## Crystals of space group P6_3/mmc: selection by longitudinal speed of sound

Which of 11 crystals of space group P6_3/mmc has a longitudinal speed of sound of 3.75 km/s, within 0.10 km/s? The longitudinal speed of sound is calculated with PBEsol in the unnamed code, one candidate at a time.

Values of mean nearest-neighbour distance from prior calculations are available for all candidates:

| candidate | mean nearest-neighbour distance (Å) |
|---|---|
| BaAgAs | 2.9055 |
| Hf2RuC | 2.3878 |
| Ti2RuC | 2.2368 |
| HfNbN2 | 2.2173 |
| Zr2RuC | 2.4093 |
| YNbN2 | 2.2589 |
| Al3Rh | 2.4954 |
| Sn | 2.8267 |
| Ni3Pd | 2.4811 |
| ThPt3 | 2.8381 |
| Ti2Zn | 2.6186 |

The choice is guided by earlier results for crystals of space group P6_3/mmc: in these, a larger mean nearest-neighbour distance mostly accompanies a lower longitudinal speed of sound. The search begins with YNbN2. Its longitudinal speed of sound is calculated as 8.09 km/s. This is too high, so a crystal with a larger mean nearest-neighbour distance is taken next: BaAgAs, whose mean nearest-neighbour distance is 2.9055 Å. It gives 3.80 km/s. This crystal fulfils the requirement. No further candidates are examined.